**Films with (110) faces that contain oxygen screened by ionisation energy**

Which of 13 films with (110) faces that contain oxygen has an ionisation energy of 8.13 eV, within 0.20 eV? Candidates are calculated one by one with PBEsol in the unnamed code. Below, the band gap of each candidate, taken from earlier calculations.

| candidate | crystal structure | film | band gap (eV) |
|---|---|---|---|
| WSiO4(110) | I4_1md | 4.3 Å | 0.634 |
| Mg5Zn2O7(110) | – | 10 Å, Zn at the surface | 1.230 |
| Ca2Ge3O8(110) | C2/m | 10.3 Å | 3.034 |
| Cu4SeO(110) | P-43m | 6.6 Å | 0.594 |
| SiO2(110) | rutile | 5.9 Å | 4.156 |
| ZrO2(110) | P2_1/c | 7.3 Å | 3.779 |
| NbBiO4(110) | Cmc2_1 | 11.3 Å | 2.684 |
| Mg2V2O7(110) | C2/m | 5.0 Å | 2.777 |
| Li2VO2F(110) | C2/m | 7.9 Å | 0.466 |
| K2O(110) | antifluorite | 11.2 Å | 1.174 |
| Y2Si2O7(110) | C2/m | 5.4 Å | 3.758 |
| Ba2Sn3O8(110) | C2/m | 5.7 Å | 2.024 |
| GeO2(110) | rutile | 15.6 Å | 1.438 |

Among films with (110) faces that contain oxygen, those with a larger band gap mostly have a higher ionisation energy, according to earlier results. The choice follows that. Starting with Mg5Zn2O7(110) gives 5.77 eV. The last result is below the target, so the search moves to a larger band gap. Ca2Ge3O8(110), with 3.034 eV, gives 6.43 eV. Below target, so SiO2(110) is chosen for its larger band gap of 4.156 eV. It yields 8.14 eV. This is the crystal that was looked for.